For Sr2ZrO4 (I4/mmm), I'm looking for the strain along [001] under uniaxial stress that gives a band gap of 3.115 eV ± 0.007 eV, using PBEsol in FLEUR MaX-R8.1. For this check, the available settings are -2.4, -1.6, -0.8 and 0 %, so the answer has to come from one of those.

Starting point 0 %, result 3.163 eV. The value from the first run is too high, and that run used the end setting of the range. So the only settings worth trying are on the opposite side. With -1.6 % the result is 3.070 eV. A straight line through the last two runs reaches the target at about -0.83 %. The nearest available setting is -0.8 %, which gives 3.117 eV. Close enough to the target of 3.115 eV. Done after three runs.